Among 12 crystals of three elements, one with an electronic permittivity of 5.449 within 0.300 is sought. Each candidate is calculated separately using PBEsol in VASP 6.6.1. The following table gives the band gap of every candidate. These values come from earlier calculations.

\begin{tabular}{lr}
\hline
candidate & band gap (eV) \\
\hline
Al2GaAs3 (Imm2) & 1.333 \\
Cs2SnF6 (P-3m1) & 5.610 \\
Cs4I3Br (Im-3m) & 3.854 \\
TiAg4S4 (I-42m) & 1.217 \\
CdSO4 (Pmn2\_1) & 3.254 \\
HfPbO3 (cubic perovskite) & 2.393 \\
Tl2SnCl6 (Fm-3m) & 2.287 \\
ZnHF (half-Heusler) & 1.885 \\
CsAlS2 (Fd-3m) & 1.879 \\
TiCoAs (half-Heusler) & 1.350 \\
Hf3SiO8 (P-4m2) & 1.870 \\
Mg3Se2S (I-4m2) & 2.663 \\
\hline
\end{tabular}

The choice was guided by earlier results for crystals of three elements, in which a larger band gap mostly comes with a lower electronic permittivity. The first calculation is for TiCoAs and gives 18.971. The value exceeds the target. Next is Cs4I3Br, whose band gap is larger, at 3.854 eV. The result is 3.406. A straight line through the last two results puts the target at a band gap of about 3.525 eV. Of the crystals left, CdSO4 comes nearest, at 3.254 eV, and gives 3.169. The value for CdSO4 is further from the target than expected from its band gap, which shows that band gap is not all that counts. Since the value is too low, the next candidate should have a smaller band gap. Mg3Se2S (2.663 eV) is chosen and gives 4.542. A straight line through the last two results puts the target at a band gap of about 2.273 eV. Of the candidates left, Tl2SnCl6 comes nearest, with 2.287 eV, and it gives 4.055. The rule of thumb fails for Tl2SnCl6, whose result is further from the target. So the band gap is not the only relevant quantity. Since the value is too low, the next candidate should have a smaller band gap. ZnHF (1.885 eV) is chosen and gives 5.488. The result matches the target of 5.449, so this is the crystal sought. The search took six runs.